## ScAlN2 (Cm): strain along [001] under uniaxial stress required for a specified band gap

The task is to find the strain along [001] under uniaxial stress at which the band gap of ScAlN2 (Cm) reaches 2.3 eV, within 0.1 eV. Each run is a PBE calculation in VASP. Runs are available only at the following settings: -3, -1.5, 0, +1.5 and +3 %.

The search starts at -1.5 %, where the result is 2.6 eV. The value is above the target, and the direction is not yet known. A second run is made at 0 %, giving 2.9 eV.

The last two runs define a straight line that meets the target at about -3.0 %. The nearest possible setting, -3 %, yields 2.3 eV. The run at -3 %, with 2.3 eV, meets the target of 2.3 eV. In total the search needed three runs.

Each run mentioned so far is listed below, ordered by the time it was made.

| strain (%) | band gap (eV) |
|---|---|
| -1.5 | 2.6 |
| 0 | 2.9 |
| -3 | 2.3 |